We used LAMMPS 22 Jul 2025 with EAM to work out which share of Ta replaced by Fe gave Ta (bcc) a volume per atom of 13.680 Å³, allowing 0.300 Å³ either way. Only the settings 0, 25, 50 and 75 % are admissible for the calculations.

Our first try was at 75 %, which came out at 12.082 Å³. That first run, at the outermost setting, gave a value that was too low. Nothing lay past it, so we went the other way to 25 %, and the result was 15.774 Å³. The linear estimate from the last two runs put the target at about 53 %, so we went to 50 %, the nearest available setting. That gave 13.844 Å³. That fell inside the tolerance, and we were done after three runs.